At which pressure does the lattice parameter a of TaCrAlC (P-3m1) reach 2.9003 Å, within 0.0040 Å? We answer this with r2SCAN calculations in VASP. Our setup supports runs at 0, 5, 10, 15 and 20 GPa only.

We start at 0 GPa and obtain 2.9786 Å. The value so far is too high. Since pressure usually shortens the lattice parameters, the search moves to 10 GPa, which gives 2.9366 Å. A straight line through the two latest results meets the target near 18.6 GPa, so the next run uses 20 GPa and returns 2.9003 Å. This lies within the tolerance of the target, so the search ends here.